Search among 8 films that contain barium for an ionisation energy of 4.7 eV (tolerance 0.1 eV). Each candidate run separately, PBEsol in SIESTA. Before the runs, all structures had been relaxed with PBE.

Earlier calculations give the following band gap for the candidates.

| candidate | crystal structure | film | band gap (eV) |
|---|---|---|---|
| Ba2LaTaO6(010) | C2/m | 9.2 Å | 2.314 |
| Ba2ZnMoO6(110) | Fm-3m | 5.8 Å | 2.167 |
| Ba2AgAuBi2(11-20) | P-6m2 | 5.0 Å | 0.917 |
| Ba2PdO3(100) | Immm | 3.9 Å | 0.508 |
| BaSrS2(001) | – | 12 Å, Ba at the surface | 2.184 |
| Ba2LaNbO6(010) | C2/m | 12.3 Å | 2.938 |
| BaMnO3(11-20) | P6_3/mmc | 5.8 Å | 0.294 |
| Ba3ZnP2S(110) | P4/mmm | 13.2 Å | 0.601 |

Earlier results for films that contain barium show that a larger band gap mostly goes with a higher ionisation energy. This guides the choice of candidates here.

Began with Ba3ZnP2S(110), which gives 2.8 eV.

To bring the result up, BaSrS2(001) is calculated next, with a larger band gap of 2.184 eV. It gives 3.4 eV.

This is too low, so the next candidate has a larger band gap: Ba2LaNbO6(010), with 2.938 eV. It gives 4.7 eV.

That meets the target of 4.7 eV, so this crystal is the one looked for. Stopped after three runs.